At what pressure does the lattice parameter c of GeBiSbTe4 (R-3m) reach 80.12 Å, within 0.30 Å? Calculations with r2SCAN+rVV10 in VASP are used to answer this. The available settings are limited to 0, 2, 4 and 8 GPa.

We start at 0 GPa, which gives 83.78 Å. It is known that pressure usually shortens the lattice parameters. With the value so far too high, the search moves to 2 GPa, which yields 81.48 Å. From a linear estimate through the last two points, the target lies at about 3.2 GPa. The run at the nearest available setting, 4 GPa, gives 80.15 Å. This meets the target of 80.12 Å within the tolerance, and no further runs are needed.